## Finding the pressure at which In2Ag4SnSb (Pmm2) reaches a target volume per atom

We seek the pressure at which the volume per atom of In2Ag4SnSb (Pmm2) reaches 21.37 Å³ within 0.09 Å³, using calculations with PBE in VASP 6.6.1. Runs exist for 0, 1.5, 3, 4.5 and 6 GPa and for no other setting.

The calculation at 3 GPa comes first and gives 21.62 Å³. The current value is too high, and pressure lowers the volume per atom. Accordingly, 6 GPa is tried next and yields 20.79 Å³. From a straight line through the last two results, the target lies at about 3.9 GPa. We run at 4.5 GPa, the nearest setting available, and obtain 21.17 Å³. Neither 3 GPa nor 4.5 GPa, which are neighbours among the available settings, gives a result within tolerance, although the target 21.37 Å³ lies between their results. Of the two, 4.5 GPa is closer, with 21.17 Å³. A linear estimate places the target at about 3.8 GPa.

Below, each run is listed in the order in which it was carried out.

```
pressure (GPa)  volume per atom (Å³)
3                              21.62
6                              20.79
4.5                            21.17
```